We want the biaxial strain in the (001) plane at which the volume per atom of Si3Ge4Sn (Cm) comes to 23.97 Å³, give or take 0.04 Å³. Calculations with PBE in VASP should tell us. For this study, runs are limited to -0.8, 0, +0.8 and +1.6 %, with nothing in between.

First up is 0 %, giving 23.66 Å³. So far the result is too low. We know that stretching a crystal usually gives it more volume, so that points to +1.6 % as the next setting. It gives 24.26 Å³. A linear estimate from the last two points puts the target near +0.83 %, so we run the closest setting, +0.8 %, and get 23.96 Å³. Close enough to the target of 23.97 Å³, so we are done after three runs.